# MgGeO3 (Cmcm): setting the volume per atom by way of the biaxial strain in the (010) plane

Using vdW-DF-cx in VASP, we look for the biaxial strain in the (010) plane that brings the volume per atom of MgGeO3 (Cmcm) to 9.21 Å³, within 0.03 Å³. Keep in mind, though, that runs are possible at -2, -1, 0, +1 and +2 % and nowhere in between.

We start at +2 %, which gives 9.63 Å³. What we have so far is too high. Physics helps here: stretching a crystal usually gives it more volume. Following that, the next setting is +1 %, and it gives 9.48 Å³.

Following a straight line through the last two results lands us near −0.8 %. Running at the closest setting, −1 %, we get 9.20 Å³. That is close enough, and with three runs made the search is finished.